Task: among 11 crystals of four elements, find one with a formation energy of -3.5531 eV/atom to within 0.1000 eV/atom. Candidates are calculated one after another with SevenNet-0 in SevenNet.

Here is the mean atomic mass for every candidate, known before the search:

| candidate | structure | mean atomic mass (u) |
|---|---|---|
| TiMo2SnSe8 | C2/m | 82.5 |
| HfSi2GeO8 | I-4m2 | 36.3 |
| Ca2Mg2OF6 | Pmmn | 23.5 |
| SnGeSiC | Cm | 57.9 |
| CaZnCd2O4 | Pm | 49.3 |
| LiSbSeO | R3m | 55.9 |
| CoAu2Pd3Sn2 | Pmm2 | 126.2 |
| CaZrO2F2 | R3m | 33.5 |
| CoCuPtRu | P4mm | 104.7 |
| HfSn2Pb3O9 | Cmmm | 78.8 |
| TiSiPb2O6 | P4/mmm | 58.6 |

Earlier work on crystals of four elements suggests a rule of thumb: where the mean atomic mass is higher, the formation energy is mostly higher too. We follow it here.

1. First candidate: CoCuPtRu, with a formation energy of 0.0636 eV/atom.
2. Too high, so we chose Ca2Mg2OF6, with a lower mean atomic mass of 23.5 u. It gives -3.4697 eV/atom.

That settles it: this is the crystal we were looking for.